Using Quantum ESPRESSO with PBE, 10 crystals of space group P4_2/mnm that contain oxygen are screened one at a time for a volume per atom of 12.8 Å³, within 0.2 Å³.

Each candidate's mean atomic mass is available beforehand, as listed here.

```
candidate  mean atomic mass (u)
MgSb2O6                   40.42
TiO2                      26.62
CdBi2O6                   69.60
Li3CuO3                   18.91
CrO2                      28.00
HgBi2O6                   79.39
ZnBi2O6                   64.37
Ga2MoO6                   36.82
MoO2                      42.65
MgNb2O6                   34.01
```

Earlier results for crystals of space group P4_2/mnm that contain oxygen show that those with a higher mean atomic mass mostly have a larger volume per atom. This guides the choice of candidates. Run 1: Li3CuO3, with 9.9 Å³. That is too low, so a crystal with a higher mean atomic mass is next: MoO2, with a mean atomic mass of 42.65 u. It gives 11.6 Å³. On a linear estimate, the target corresponds to a mean atomic mass of about 59.41 u. Running ZnBi2O6, the closest remaining candidate at 64.37 u, gives 13.5 Å³. Search status: closed without a match. Based on the results so far and the rule guiding the search, the wanted crystal should have a mean atomic mass between 42.65 u and 64.37 u. None of the untried candidates falls in that range. The closest result was that of ZnBi2O6, at 13.5 Å³.